### Locating a specified Fermi velocity among crystals that contain lithium

Candidates: 9 crystals that contain lithium. The Fermi velocity of each is calculated in turn with PBE+D3(BJ) in CP2K 2026.2 until one reaches 12.43 ×10⁵ m/s within 0.30 ×10⁵ m/s.

Candidate volumes per atom from earlier calculations are tabulated below.

```
candidate  structure  volume per atom (Å³)
Li3Ag         I4/mmm                 15.37
LiAg2         P6/mmm                 17.00
LiAu2         P6/mmm                 17.06
LiCd2         P6/mmm                 20.05
Ca2LiGa      Heusler                 25.14
LiAlAg2      Heusler                 15.01
LiBTe2          P3m1                 22.57
Ca2LiIn      Heusler                 27.59
Ca2LiTl      Heusler                 27.45
```

Within crystals that contain lithium, earlier results link a larger volume per atom to a lower Fermi velocity in most cases. The selection relies on this.

First run: Ca2LiIn, giving 3.74 ×10⁵ m/s.

Since the value falls short of the target, LiAg2 is chosen next for its smaller volume per atom of 17.00 Å³. Result: 11.41 ×10⁵ m/s.

From a straight line through the two latest results, the target corresponds to a volume per atom of about 15.59 Å³. The next candidate is Li3Ag, at 15.37 Å³, with a result of 8.09 ×10⁵ m/s.

The result for Li3Ag moved away from the target, contrary to the rule of thumb. The volume per atom is therefore not the only factor. The search continues. To raise the value, a crystal with a smaller volume per atom is taken: LiAlAg2, at 15.01 Å³. Its result is 12.38 ×10⁵ m/s.

This is the crystal sought, and the search ends.